Calculations with LDA in VASP determine at which pressure the density of SnTeSe (P6_3mc) reaches 6.938 g/cm³ within 0.009 g/cm³. Calculations are available only at 0, 0.5, 1 and 1.5 GPa.

The first run, at 1 GPa, gives 6.876 g/cm³. The result is too low. It is known that pressure raises the density, which points to 1.5 GPa. The run at 1.5 GPa gives 6.933 g/cm³. The result matches the target of 6.938 g/cm³ within tolerance, and no further runs are needed.